# A search for ionisation energy among films with (110) faces

Target: an ionisation energy of 7.86 eV, within 0.10 eV. Candidates: 10 films with (110) faces. Method: PBE in CP2K, one calculation per candidate. Here is the band gap for each candidate, taken from earlier calculations.

| candidate | crystal structure | film | band gap (eV) |
|---|---|---|---|
| Sn(110) | diamond | 9.4 Å, H-capped | 0.348 |
| GeSiC2(110) | I-42d | 9.5 Å, H-capped | 2.219 |
| CsTlBrCl(110) | P4mm | 3.4 Å | 3.198 |
| SnS2(110) | I-42d | 15.2 Å | 1.446 |
| LiGaTe2(110) | I-42d | 9.1 Å | 1.858 |
| SiC(110) | zinc blende | 7.7 Å, H-capped | 2.285 |
| SiO2(110) | rutile | 9.0 Å | 3.383 |
| CsI(110) | rock salt | 8.3 Å | 2.939 |
| SrCa2F6(110) | – | 10 Å, F at the surface | 6.523 |
| Y2Si2O7(110) | C2/m | 16.1 Å | 4.280 |

The choice is guided by a trend seen earlier for films with (110) faces: those with a larger band gap tend to have a higher ionisation energy.

We start with Y2Si2O7(110). Its ionisation energy comes out at 6.36 eV.

That is too low, so a crystal with a larger band gap is next: SrCa2F6(110), whose band gap is 6.523 eV. It gives 7.87 eV.

This is the crystal we were looking for, found after two runs.